Target: a volume per atom of 10.42 Å³ (tolerance 0.01 Å³) for AlN (wurtzite), to be reached by adjusting the strain along [11-20] under uniaxial stress. Method PBEsol, code VASP. Runs are possible at -1.5, -0.75, 0, +0.75 and +1.5 % only.

The search begins at 0 %, which gives 10.46 Å³.

Value too high. The correction follows from the fact that stretching a crystal usually gives it more volume, so −0.75 % is run next and gives 10.42 Å³. That meets the target of 10.42 Å³. Search complete.